## Finding the biaxial strain in the (001) plane that gives GaP (zinc blende) a chosen in-plane stress

This section determines the biaxial strain in the (001) plane that brings the in-plane stress of GaP (zinc blende) to −2.499 GPa within 0.200 GPa. The calculations use AM05 in VASP. We can run the calculation only at -1.6, -0.8, +0.8 and +1.6 %.

At −0.8 %, the starting point, the calculation yields −1.173 GPa.

So far the value is too high. Given that more stretching needs more tensile stress, the search turns to −1.6 %, where the calculation yields −2.406 GPa. With this value inside the tolerance, the search stops. It takes two runs in all.